The task is to locate the biaxial strain in the (001) plane at which Cs2Sn2Br3Cl3 (Pmm2) reaches an effective hole mass of 0.18 mₑ, with a tolerance of 0.01 mₑ. Calculations were done with r2SCAN in the unnamed code. Only the following settings can be checked: -2.4, -1.2, 0, +1.2 and +2.4 %.

Run 1 was made at 0 % and gave 0.13 mₑ.

Too low. With only one point the direction is unclear, so +1.2 % was tried next, giving 0.15 mₑ.

On a linear estimate the target lies at about +3.0 %. Running at the nearest available setting, +2.4 %, yields 0.18 mₑ.

This lies within tolerance of the target of 0.18 mₑ, and the search ends after three runs.